# RuC3Br2O3 (C2/m): setting the refractive index at 589 nm with excitons by changing the pressure

The target is a refractive index at 589 nm with excitons of 1.93 for RuC3Br2O3 (C2/m), with a tolerance of 0.01. The pressure is varied, and each setting is calculated with G0W0+BSE in VASP. All structures come from an earlier relaxation with HSE06+D3. Only the values 0, 2, 4 and 8 GPa can be sampled in the calculations.

We start at 0 GPa. The result is 1.83. Run one used the outermost setting, and the value came out too low. The remaining settings are all on one side. The search moved to 4 GPa. This run gave 1.99. A straight line through the last two runs reaches the target at about 2.5 GPa. The nearest available setting is 2 GPa, which gives 1.93. The result is within the tolerance, so the search stops. In total we made three runs.